Task: find, among 10 crystals of space group R3 that contain sulfur, a crystal whose shear modulus is 32 GPa (tolerance 1 GPa). Method: PBE, program: unnamed code, one candidate per run.

From earlier calculations, the formation energy of every candidate is known. The values are:

```
candidate  formation energy (eV/atom)
Ag3SI                         -0.1315
Zr4TeS3O4                     -2.3482
Li3SI                         -1.2817
K3SI                          -1.2248
AlGaIn2S6                     -0.6444
Mg2ZrTiS6                     -1.3793
Al3GaS6                       -0.9040
GaIn3S6                       -0.5158
Zr4Te3SO4                     -2.0694
Ga3InS6                       -0.4995
```

In earlier results for crystals of space group R3 that contain sulfur, the formation energy and the shear modulus mostly move in opposite directions: a higher formation energy, a lower shear modulus. This trend guides the search among the candidates. The first candidate is Zr4Te3SO4. Its shear modulus comes out at 38 GPa. Since the value exceeds the target, we move to a higher formation energy and take Mg2ZrTiS6, whose formation energy is -1.3793 eV/atom. The result is 32 GPa. The tolerance is met, and the search ends with this crystal.